The search covers 13 crystals of space group Cmmm, with the aim of finding a Debye temperature of 292.4 K (tolerance 10.0 K). Candidates were calculated one after another with PET-OMat-S in UPET.

For each candidate, the volume per atom is available from earlier calculations and is given in the following table.

| candidate | volume per atom (Å³) |
|---|---|
| MnNi2Pt3Ru2 | 13.6 |
| Mn2Fe2N | 10.3 |
| VPbO4 | 12.4 |
| Fe2NiPt | 12.7 |
| Al8Ni5Cu2Ru | 12.5 |
| CaZn3Pd2 | 17.9 |
| MnCr5 | 11.5 |
| NbRuO4 | 11.5 |
| Ti8CN7 | 9.7 |
| HfNi4AsP | 12.7 |
| CaZn4Pd | 17.8 |
| HfTaCo4Si4 | 13.1 |
| Cs2Pb2BrCl5 | 38.7 |

Within crystals of space group Cmmm, earlier results link a larger volume per atom to a lower Debye temperature in most cases. The candidates were chosen on this basis.

The calculation for HfTaCo4Si4, taken first, yields 455.8 K.

This is above the target, so a crystal with a larger volume per atom was chosen next: CaZn3Pd2, whose volume per atom is 17.9 Å³. It gives 295.8 K.

With this result within the tolerance, the search is complete. It required two runs.